Which of 9 crystals of space group Pm that contain arsenic has a volume per atom of 27.1 Å³, within 0.5 Å³? To answer this, the candidates are calculated one at a time with PET-MAD-S 1.6 in UPET.

The candidates and their known values of mean atomic mass are shown below.

```
candidate	mean atomic mass (u)
In4Sb2AsP	101.09
AuB3As3	64.88
Ga2InAs3	79.84
GaIn5Sb3As3	102.82
ZrHfAs2P2	80.25
In3B5As8	62.37
Ga2In2SbAs3	89.45
AlGa2BAs4	59.62
Al12SbAs9P2	49.24
```

Earlier work on crystals of space group Pm that contain arsenic gives a rule. A higher mean atomic mass mostly means a larger volume per atom. The search follows this rule. The search begins with Ga2InAs3, which gives 24.7 Å³. The result is too low. The next candidate is Ga2In2SbAs3, with a higher mean atomic mass of 89.45 u. It gives 26.9 Å³. This crystal is the one sought. The search took two runs.